## Finding the biaxial strain in the (001) plane that gives VMo3Si4Ge4 (Imm2) a set volume per atom

We want the biaxial strain in the (001) plane at which the volume per atom of VMo3Si4Ge4 (Imm2) reaches 14.869 Å³, within 0.040 Å³. PBE calculations in VASP answer this. Only a fixed set of settings is available: -1.2, 0, +1.2 and +2.4 %.

The first run, at 0 %, gives 14.329 Å³.

Our current result is too low. Because stretching a crystal usually gives it more volume, we choose +1.2 % next. That run gives 14.601 Å³.

The linear estimate from the last two runs is about +2.4 %. The nearest setting we can use is +2.4 %. The result is 14.879 Å³.

We are within the tolerance now, and the search stops after three runs.